How the pressure controls the mean nearest-neighbour distance of Ti2SnPbO6 (P4/mmm)

The question here is at which pressure the mean nearest-neighbour distance of Ti2SnPbO6 (P4/mmm) reaches 2.122 Å, within 0.002 Å, and we answer it with SevenNet-l3i5 calculations in SevenNet 0.13.0. Now, runs can be done at 0, 3, 6 and 12 GPa, but not at any other setting.

We start at 0 GPa, which gives 2.143 Å.

What we have so far is too high. Physics helps here: pressure usually brings the atoms closer together. Following that, the next setting is 3 GPa, and it gives 2.132 Å.

The linear estimate from the last two runs is about 5.7 GPa. We take 6 GPa, as close as we can get, which gives 2.121 Å.

That is within the tolerance of the target, so the search stops here.